Which of 11 crystals of space group I-42d has a formation energy of -1.35 eV/atom, to within 0.06 eV/atom? We calculate the formation energy for one candidate at a time, using SevenNet-0+D3(BJ) in SevenNet. The mean atomic mass is already known for every candidate and is listed in the table below.

\begin{tabular}{lr}
\hline
candidate & mean atomic mass (u) \\
\hline
GaCuSe2 & 72.8 \\
Zn2SnO4 & 44.8 \\
CuBS2 & 34.6 \\
MgGeAs2 & 61.7 \\
Zn2SiO4 & 31.8 \\
CdGeAs2 & 83.7 \\
CuBSe2 & 58.1 \\
GaCuTe2 & 97.1 \\
LiBS2 & 20.5 \\
Zn2GeO4 & 38.2 \\
AuBS2 & 68.0 \\
\hline
\end{tabular}

Among crystals of space group I-42d, earlier results show that a higher mean atomic mass mostly goes with a higher formation energy. This trend helps us decide which candidate to try next. Beginning with CdGeAs2, we find -0.05 eV/atom. We are above the target and therefore move to a lower mean atomic mass. For Zn2GeO4, at 38.2 u, we find -1.62 eV/atom. Joining the last two results by a straight line, we expect the target near a mean atomic mass of 46.0 u. The closest remaining candidate is Zn2SnO4, at 44.8 u, which yields -1.49 eV/atom. A straight line through the last two results puts the target at a mean atomic mass of about 51.9 u. Of the candidates left, CuBSe2 comes nearest with 58.1 u, and it gives -0.14 eV/atom. Having completed four runs, we can state the outcome of the exercise. The rule of the search, read against the results obtained, requires a mean atomic mass between 44.8 u and 58.1 u if the crystal is to reach -1.35 eV/atom. Since none of the remaining candidates has a mean atomic mass in that range, the search stops here without a match, the nearest result being -1.49 eV/atom for Zn2SnO4.